The task is to find the biaxial strain in the (001) plane at which PtSi (Pnma) has a maximum zone-centre phonon frequency without LO shift of 419.4 cm⁻¹, within 0.6 cm⁻¹. The runs use PET-OMAD-S in UPET. Runs can be done only at -2, -1, 0, +1 and +2 %.

To begin, +2 % is tried, giving 408.0 cm⁻¹. Result of the first run: too low, at an extreme setting. That leaves the settings on one side only. Next: 0 %, which gives 415.2 cm⁻¹. Next comes -1 %, the available setting nearest to -1.2 %, where a straight line through the last two runs reaches the target. It gives 415.8 cm⁻¹. Since the last step helped but fell short, -2 % comes next. It gives 419.0 cm⁻¹. Here the result meets the target of 419.4 cm⁻¹ within the tolerance, and the search is finished.